The goal is the strain along [110] under uniaxial stress at which GaInSb2 (P-4m2) has a volume per atom of 31.664 Å³, to within 0.020 Å³. Each run uses PBEsol in VASP 6.6.1. Calculations can be done for -2, -1, 0, +1 and +2 % and for no other setting.

The first setting tried is 0 %. It yields 31.558 Å³. The value so far is too low. Since stretching a crystal usually gives it more volume, the next setting is +1 %. It gives 31.652 Å³. Close enough to the target of 31.664 Å³. The search ends after two runs.